## A target elastic constant C11 among crystals of space group P-6m2

Among 15 crystals of space group P-6m2, we seek one with an elastic constant C11 of 404.8 GPa, allowing a deviation of 10.0 GPa. Each candidate is calculated separately with PBEsol, using GPAW.

Values of the volume per atom for all candidates, taken from earlier calculations, appear in the following table.

```
candidate    volume per atom (Å³)
NbRuGe                     15.074
RuMoGe                     14.287
LaScO3                     18.298
Ge3Sn                      25.709
CaLiAs                     21.131
CuAgBi2O4                  17.631
Y2CuAgO4                   15.560
SrLiAs                     23.676
LaLuO3                     19.661
MgCuSe2                    21.725
BaCaO2                     16.801
SiGe3                      22.160
Y4As2Se3                   26.612
Cs2Mg2I3Br3                36.726
La2LuScO6                  15.327
```

Among crystals of space group P-6m2, earlier results indicate that a larger volume per atom mostly goes with a lower elastic constant C11, so the search was steered by the volume per atom of each candidate.

1. A first calculation, for CaLiAs, returns 105.1 GPa.
2. To bring the value up, the search turns to RuMoGe, which has a smaller volume per atom of 14.287 Å³. Its result is 448.0 GPa.
3. The last two results, joined by a straight line, point to a volume per atom of about 15.149 Å³. Since NbRuGe comes nearest among those left, with 15.074 Å³, it is calculated next and gives 410.8 GPa.

This crystal is therefore the one the search was looking for, found after three runs.